Finding the pressure at which PtIr (C2/m) reaches a given lattice parameter a

The target is a lattice parameter a of 9.0836 Å for PtIr (C2/m), with a tolerance of 0.0040 Å. The setting to be varied is the pressure. All runs use PBE in CP2K 2026.2. Calculations are available only at the following settings: 0, 2, 4, 6 and 8 GPa.

We begin at 0 GPa. The result is 9.1552 Å. So far the result is too high. It is known that pressure usually shortens the lattice parameters. The search therefore moves to 2 GPa. The value there is 9.1356 Å.

On a linear estimate, the target lies at about 7.3 GPa. The nearest setting we can use is 8 GPa. There the value is 9.0816 Å. This is within the tolerance. No further run is needed.